Status of the search among crystals of space group Cm for a wanted effective hole mass

The task is to find, among 9 crystals of space group Cm, a crystal whose effective hole mass is 0.9 mₑ to within 0.1 mₑ. Each candidate is calculated separately using VASP with mBJ. All structures were relaxed beforehand with PBEsol, and I kept them fixed for the calculations reported here.

I start from earlier calculations, which give the minimum direct gap for every candidate:

\begin{tabular}{lr}
\hline
candidate & minimum direct gap (eV) \\
\hline
AlIn2As3 & 1.2 \\
Mg2Al3GaO8 & 5.5 \\
Pt4Se3S5 & 1.4 \\
MgZn3Hg2S6 & 2.1 \\
Al5GaSb4P2 & 1.1 \\
Al7GaN8 & 5.0 \\
MgZn3Hg2Te6 & 1.3 \\
MgZn3Hg2Se6 & 1.5 \\
Ge2BiSbS5 & 0.5 \\
\hline
\end{tabular}

Among crystals of space group Cm, earlier results show that a larger minimum direct gap mostly goes with a larger effective hole mass. I let this guide which candidate to try.

First I calculated Ge2BiSbS5, and the effective hole mass is 0.2 mₑ.

Since the result is too low, I moved to MgZn3Hg2S6, whose minimum direct gap is larger at 2.1 eV. The result is 0.7 mₑ.

The value is below the target. I therefore chose Al7GaN8, with its larger minimum direct gap of 5.0 eV, and got 0.8 mₑ.

This is the crystal I was looking for, so the search ends after three runs.